Finding a crystal of chosen formation energy among crystals of space group P-6m2 that contain hydrogen

Calculations with LDA in GPAW are run on one candidate at a time to find which of 8 crystals of space group P-6m2 that contain hydrogen has a formation energy of −0.15 eV/atom, within 0.02 eV/atom. Below is the volume per atom of each candidate, taken from earlier calculations.

```
candidate  volume per atom (Å³)
CaScGeH                  18.079
CaSnH4                   10.169
BaCaH4                   13.430
CaYGeH                   20.844
Zn2PH                    15.217
BaScGeH                  21.160
CaPbH4                   10.886
CaGeH4                    8.941
```

In crystals of space group P-6m2 that contain hydrogen, as earlier results show, a lower formation energy mostly accompanies a larger volume per atom. The search uses this as a guide.

Starting with BaScGeH, the calculated formation energy is −0.65 eV/atom.

The result falls short, so a smaller volume per atom is tried: BaCaH4, at 13.430 Å³, gives −0.57 eV/atom.

That is too low. The next candidate has a smaller volume per atom: CaGeH4 (8.941 Å³), which gives −0.09 eV/atom.

A straight line through the last two results puts the target at a volume per atom of about 9.502 Å³. Of those left, CaSnH4 comes nearest (10.169 Å³) and gives −0.16 eV/atom.

The result is close enough to the target, and the search among crystals stops here.